At which strain along [0001] under uniaxial stress does the minimum direct gap of Y2Te2O (P-6m2) reach 1.085 eV, within 0.030 eV? This is determined here through PBE calculations in FLEUR MaX-R8.1. The geometries were not optimised in these runs but taken from relaxations performed with r2SCAN. Results can be obtained at -2, -1, 0, +1 and +2 %. Intermediate or additional settings are not available.

At 0 %, the initial calculation yields 0.939 eV. Since the value is too low and the direction is not yet known, -2 % is tried next. The result is 1.198 eV.

From the last two runs, a linear estimate puts the target at approximately -1.1 %. The nearest setting that can be used is -1 %, which gives 1.071 eV. With this result inside the tolerance, the search stops.

The complete record of runs, in the order in which they were made, is as follows.

```
strain (%)  minimum direct gap (eV)
0                             0.939
-2                            1.198
-1                            1.071
```